For Ge6Te3Se2S (C2), runs with PBE in GPAW 26.7.0 were used to locate the biaxial strain in the (001) plane that gives a volume per atom of 25.27 Å³ ± 0.03 Å³. Results exist for the settings -1, -0.5, 0, +0.5 and +1 % only. Intermediate settings were not computed.

The run at +0.5 %, the first of the series, gives 25.60 Å³. As stretching a crystal usually gives it more volume, and the value obtained so far was too high, the search continued with 0 %. The result was 25.44 Å³. From the last two points, a linear estimate puts the target at roughly -0.53 %. The nearest setting is -0.5 %, where the result is 25.27 Å³. With this result the target of 25.27 Å³ is met within the tolerance, and the search ends.